**Finding a crystal with a set ionisation energy among films that contain selenium**

The task is to find, among 12 films that contain selenium, one whose ionisation energy is 4.7 eV, within 0.1 eV. Candidates are calculated one after another with PBEsol in VASP 6.6.1.

The table below lists the band gap for each candidate, taken from earlier calculations.

\begin{tabular}{lrrr}
\hline
candidate & crystal structure & film & band gap (eV) \\
\hline
Zn3CdHgSe5(100) & Imm2 & 8.2 Å & 1.180 \\
Mg2SeS(11-20) & R-3m & 9.4 Å & 1.066 \\
Pb4TeSeS2(100) & C2/m & 14.1 Å & 1.093 \\
Zn4CdSe5(100) & I-4m2 & 8.1 Å & 1.655 \\
MgCd3Se2S2(010) & Cm & 6.3 Å & 1.901 \\
Cd4HgSe4S(11-20) & R3m & 6.4 Å & 1.303 \\
Cd5Te3Se2(100) & I-4m2 & 9.0 Å & 1.249 \\
MgBeSe2(11-20) & P3m1 & 11.6 Å & 2.861 \\
Pb5Te2Se3(100) & C2/m & 6.4 Å & 0.799 \\
Hg2TeSe(11-20) & P3m1 & 4.5 Å & 1.506 \\
CsInSe3(100) & P2\_1/c & 8.0 Å & 1.766 \\
MgCdSeS(11-20) & – & 8 Å, Se at the surface & 2.050 \\
\hline
\end{tabular}

We choose candidates with one rule in mind: in earlier results for films that contain selenium, those with a larger band gap mostly had a higher ionisation energy.

First up is Pb4TeSeS2(100), which gives 5.3 eV. That result is too high, so a crystal with a smaller band gap comes next: Pb5Te2Se3(100), whose band gap is 0.799 eV. It gives 4.7 eV. This crystal meets the target, and the search ends after two runs.